I looked for the biaxial strain in the (001) plane at which the volume per atom of SrI2 (fluorite) comes to 45.50 Å³, within 0.20 Å³, using r2SCAN in VASP. The available settings for runs are -1.5, 0, +1.5 and +3 %, and no others.

The first setting is 0 %. The result is 43.37 Å³.
The value so far is too low. Since stretching a crystal usually gives it more volume, the next run was +1.5 %, which gave 44.46 Å³.
Drawing a straight line through the last two results puts the target near +2.9 %. I ran the nearest setting, +3 %, and got 45.58 Å³.
That is within the tolerance of the target, so the search ends here.